Searching crystals of four elements for a given minimum direct gap

The question is which of 8 crystals of four elements reaches a minimum direct gap of 2.29 eV, give or take 0.20 eV. Each candidate gets its own HSE06@PBE calculation in GPAW. Before any of this, the crystal structures were relaxed using PBEsol.

We start from the mean atomic mass of each candidate, which is already known:

| candidate | structure | mean atomic mass (u) |
|---|---|---|
| Ca2NbBiO6 | Pmm2 | 47.80 |
| Y2AlGaP4 | Cm | 49.80 |
| Zn3Sb2S2Cl8 | C2/m | 52.49 |
| Mg4SiGeO8 | P3m1 | 23.28 |
| Si4GeSnN8 | Pm | 29.70 |
| Cs2Pb2Br3Cl3 | Pmm2 | 102.63 |
| Y2SiGeO7 | C2/m | 35.50 |
| AlGa2In3P6 | P31m | 58.06 |

In crystals of four elements, the trend from earlier results is that the minimum direct gap is mostly smaller where the mean atomic mass is higher. We'll let that guide the choice.

1. The first candidate is Y2SiGeO7, which gives 6.32 eV.
2. Too high. Next is Cs2Pb2Br3Cl3, whose mean atomic mass is higher at 102.63 u, and it gives 2.36 eV.

So this is the crystal we were looking for.